**Finding the biaxial strain in the (001) plane at which Co2NiRuSi8 (P2/m) reaches a target in-plane stress**

Exercise: at which biaxial strain in the (001) plane does the in-plane stress of Co2NiRuSi8 (P2/m) reach −0.97 GPa, within 0.20 GPa? Calculations with PET-OMat-S in UPET answer this. The available settings are limited to -1, -0.5, +0.5 and +1 %.

A first run at +0.5 % yields 1.19 GPa.

Because more stretching needs more tensile stress, a result that is too high calls for −0.5 % next. It gives −0.84 GPa.

This lies within the tolerance, so the search ends after two runs.